### Finding the share of Ti replaced by Zr that sets the transverse speed of sound of TiB2 (P6/mmm)

Goal: find the share of Ti replaced by Zr that gives TiB2 (P6/mmm) a transverse speed of sound of 6.132 km/s, to within 0.080 km/s. Each run is a PET-OMAD-S calculation in UPET 0.3.1. The search is limited to 0, 33.3, 66.7 and 100 %. Runs at other settings are not possible.

Starting at 33.3 % yields 6.578 km/s. The result is above the target. A single run cannot tell the direction, so the next one is at 66.7 %. It gives 6.100 km/s.

This lies within the tolerance of the target. The search took two runs. For exactly 6.132 km/s, interpolation gives about 64.5 %.